**Search for a target work function among films that contain germanium**

Among 13 films that contain germanium, one is sought whose work function equals 3.715 eV within 0.040 eV. Each candidate is calculated in turn with r2SCAN in the unnamed code.

Earlier calculations give the mean nearest-neighbour distance of each candidate, as listed in the following table.

```
candidate        crystal structure                    film  mean nearest-neighbour distance (Å)
TaGe2(0001)                 P6_222                  13.5 Å                                2.596
ThGe2(110)                I4_1/amd                   5.7 Å                                2.657
Zr6GeBi2(10-10)              P-62m                  19.8 Å                                2.857
TiSiGe(001)                   P2/c                   9.0 Å                                2.523
Ru2SiGe(100)                  P2_1                  14.4 Å                                2.421
RhGe(001)                    P2_13                   9.7 Å                                2.473
LaIrGe3(100)                  I4mm                   6.7 Å                                2.577
BaPdSiGe2(100)                I4mm                   6.8 Å                                2.684
NiPtSiGe(010)               P2_1/m                   3.6 Å                                2.271
WMo3Si2Ge2(100)                  –  10 Å, W at the surface                                2.505
GeSn3C2(11-20)                P3m1                   5.7 Å                                2.087
NiRuGe2(001)                  P2_1                  14.2 Å                                2.388
BaAlGeF(101)                P4/nmm                  15.5 Å                                2.560
```

The choice is guided by earlier results for films that contain germanium, in which a larger mean nearest-neighbour distance was mostly accompanied by a smaller work function.

1. The first calculation is made for TiSiGe(001) and yields 4.757 eV.
2. Because the last result is too high, the search moves to a crystal with a larger mean nearest-neighbour distance, namely Zr6GeBi2(10-10) (2.857 Å). The result is 3.743 eV.

This is close enough to the target of 3.715 eV, and the search among the crystals ends here.